Calculations with revPBE in SIESTA are used to find the pressure at which the volume per atom of ZnSnAs2 (I-42d) is 26.93 Å³, within 0.10 Å³. Within the present scheme, calculations are possible exclusively at 0, 1.5, 3 and 6 GPa.

A first calculation at 3 GPa gives 26.26 Å³. The current value is too low. It is known that pressure lowers the volume per atom. The search therefore moves to 1.5 GPa, which yields 26.91 Å³. The target, 26.93 Å³, is thus reached within the tolerance after two runs.